Which of 8 crystals of space group Cm that contain oxygen has a density of 4.30 g/cm³, within 0.10 g/cm³? To answer this, the density is calculated with MACE-MPA-0 in MACE for one candidate after another.

For each candidate, the mean atomic mass is already known and is given in the following table.

```
candidate       mean atomic mass (u)
SnSeO                             71
Mg2ZnCd2CuO6                      42
Mg3Zn3Al3GaO12                    28
ZnSiO3                            28
MgGeO3                            29
Mg2CdO3                           35
CdSnO3                            56
SnPbBiSbCl2O4                     79
```

The selection is guided by a trend seen in earlier results for crystals of space group Cm that contain oxygen: a higher mean atomic mass mostly comes with a higher density. The first candidate is SnPbBiSbCl2O4, and its density comes out at 6.63 g/cm³. The result is above the target. We therefore move to a crystal with a lower mean atomic mass, namely Mg2CdO3 (35 u), which gives 4.25 g/cm³. This meets the target: Mg2CdO3 gives 4.25 g/cm³. In total, two runs were needed.